Among 11 crystals of space group C2/m that contain iridium, one was sought with a shear modulus of 94.10 GPa, within 2.00 GPa. The SevenNet-l3i5 calculations, run in SevenNet, took one candidate at a time. Previous calculations supplied the starting point, namely the formation energy of each candidate, listed here.

| candidate | formation energy (eV/atom) |
|---|---|
| AgIrRu2 | 0.370 |
| Ni2Ir3 | 0.033 |
| AgPt2Ir | 0.172 |
| Co5Ir | 0.024 |
| CoRhIr2 | 0.008 |
| Cu2AgIr | 0.271 |
| TiIr3O8 | -1.307 |
| Co4Ir | 0.049 |
| NiPt2Ir2 | 0.082 |
| IrGe | -0.256 |
| CuIr | 0.424 |

Among crystals of space group C2/m that contain iridium, a higher formation energy had mostly gone together with a lower shear modulus in earlier results. The search made use of this. CoRhIr2 was calculated first. Its shear modulus came to 109.52 GPa. That was too high, so the next candidate had a higher formation energy: Cu2AgIr, with 0.271 eV/atom. It gave 49.82 GPa. A linear estimate from the last two results pointed to a formation energy of roughly 0.076 eV/atom. The closest candidate left was NiPt2Ir2 (0.082 eV/atom), which gave 82.98 GPa. The last two points, on a straight line, placed the target at a formation energy of about 0.019 eV/atom. Among those left, Co5Ir with 0.024 eV/atom came closest. Its result was 93.37 GPa. The match was close enough to 94.10 GPa, and the search among the crystals ended with this one.